The task: find the share of N replaced by P that gives AlB2N3 (I-4m2) a density of 2.76 g/cm³, within 0.03 g/cm³. We use PBEsol in GPAW. Only the settings 0, 16.7, 50, 83.3 and 100 % are available for a run, and the search stays within them.

Starting at 83.3 %, we find 2.86 g/cm³.
The result lies above the target, and one run leaves the direction open. We therefore calculate at 100 % and find 2.75 g/cm³.
The search ends here, since the result matches 2.76 g/cm³ within the tolerance.